Selection from crystals that contain molybdenum by minimum direct gap

The aim is to find, among 11 crystals that contain molybdenum, one with a minimum direct gap of 1.29 eV, within 0.02 eV. Candidates are calculated one by one with PBE in FLEUR. Geometries were taken from a prior relaxation with PBE+D3(BJ).

The mean atomic mass of each candidate is already known and is listed below.

```
candidate  structure  mean atomic mass (u)
WMoS4          P-3m1                    68
MoSeS            R3m                    69
WMoS4             Pm                    68
MoSe2            R3m                    85
MoSeS          P-3m1                    69
WMoSe4         P-3m1                    99
MoTeSe        P6_3mc                   101
MoS2        P6_3/mmc                    53
Mo2SeS3           Cm                    61
Mo2Se3S         P3m1                    77
MoS2             R3m                    53
```

In earlier results for crystals that contain molybdenum, the minimum direct gap is mostly smaller when the mean atomic mass is higher. This is used to choose the next candidate. For MoS2 (P6_3/mmc), the first candidate, the minimum direct gap comes out as 1.70 eV. This is too high, so the next candidate has a higher mean atomic mass: MoSe2, with 85 u. It gives 1.54 eV. Since the value is above the target, a candidate with a higher mean atomic mass follows: MoTeSe, at 101 u. Result: 1.30 eV. The target value 1.29 eV is met by this crystal, and the search stops.